The question addressed here is at which strain along [100] under uniaxial stress the band gap of Cd2Pb8Te5S5 (Cm) reaches 0.99 eV, within 0.01 eV. It is answered by r2SCAN calculations in VASP. All values refer to crystal structures that had been relaxed with PBE in an earlier step. Within the present scheme, calculations are possible exclusively at -2, -1, 0, +1 and +2 %.

A first calculation at 0 % gives 1.07 eV. The value exceeds the target. Since one run does not indicate the direction of change, a second calculation is made at +2 %. It gives 1.13 eV.

A linear estimate from the last two runs gives about −2.7 %. Since −2 % is the nearest available setting, it is used next, yielding 0.99 eV. Since this is within the tolerance, the search terminates here, having required three runs.